Finding the biaxial strain in its plane that gives NbS2 (single layer) a chosen maximum zone-centre phonon frequency without LO shift

The question here is at which biaxial strain in its plane the maximum zone-centre phonon frequency without LO shift of NbS2 (single layer) reaches 367.95 cm⁻¹, to within 0.50 cm⁻¹. We answer it with PBE calculations in CP2K. Any answer must be taken from the settings that can actually be run, which are 0, +1, +2 and +3 %.

We start at +1 %, which gives 373.12 cm⁻¹. This is above the target. With only one point, the direction is not yet clear, so we try +3 % next, which gives 367.83 cm⁻¹.

That is within the tolerance, and the search is complete. If we interpolate between the runs, exactly 367.95 cm⁻¹ corresponds to about +2.95 %.